For MgZnO2 (R-3m), the biaxial strain in the (0001) plane giving a static permittivity of 15.70 within 0.30 is sought through PBEsol calculations in VASP. Within this study, simulations are restricted to -4.5, -3, -1.5 and 0 %.

We start at 0 % and obtain 16.16.

Here the first setting, taken from one end of the range, gave too high a result. Consequently, the search moves to -1.5 %, which gives 14.89. The search ends without a match. Results for -1.5 % and 0 %, which are adjacent settings, bracket the target of 15.70, but both fall outside the tolerance. Of the two, 0 % comes closest at 16.16. Linear interpolation places the target near -0.5 %.